The search is for a crystal among 11 crystals of space group I4/mcm whose band gap is 0.940 eV within 0.100 eV. Calculations with PBE in Quantum ESPRESSO 7.5 are done for one candidate at a time. For each candidate, formation energy is already known from earlier calculations and is listed here:

\begin{tabular}{lr}
\hline
candidate & formation energy (eV/atom) \\
\hline
Co2Ir & 0.3865 \\
CsPbCl3 & -1.5826 \\
SrPbO3 & -1.6820 \\
CaOsO3 & -1.6708 \\
Ta2Ir & -0.4210 \\
MgPbSe2 & -0.7679 \\
RbBa4Sb3O & -1.3215 \\
LuAlO3 & -3.2452 \\
LaAlO3 & -3.2740 \\
ZnPbSe2 & -0.4794 \\
KInTe2 & -0.7047 \\
\hline
\end{tabular}

Previous results on crystals of space group I4/mcm were used as a guide. For these, a higher formation energy has mostly been accompanied by a smaller band gap.

1. A first calculation for LaAlO3 yields 3.562 eV.
2. To bring the result down, CsPbCl3 was tried, having a higher formation energy of -1.5826 eV/atom. It gives 2.390 eV.
3. As the result is above the target, ZnPbSe2 was chosen next for its higher formation energy (-0.4794 eV/atom). This gives 0.000 eV.
4. The linear estimate based on the last two points gives a formation energy of about -0.9133 eV/atom. Among the candidates not yet calculated, MgPbSe2 is closest at -0.7679 eV/atom. It gives 0.174 eV.
5. To bring the result up, RbBa4Sb3O was tried, having a lower formation energy of -1.3215 eV/atom. It gives 0.956 eV.

This crystal is thus the one that was sought, found after five runs.